At which pressure does the lattice parameter c of SiC (P3m1) reach 12.60 Å, within 0.01 Å? You answer this with PBEsol calculations in VASP. You can run the calculation only at 0, 2.5, 5 and 7.5 GPa.

Run one uses 2.5 GPa and returns 12.55 Å. The current value is too low. From physics we know that pressure usually shortens the lattice parameters, so 0 GPa is the sensible next choice. It yields 12.60 Å. At 0 GPa the result, 12.60 Å, lies within the tolerance. This takes two runs in total.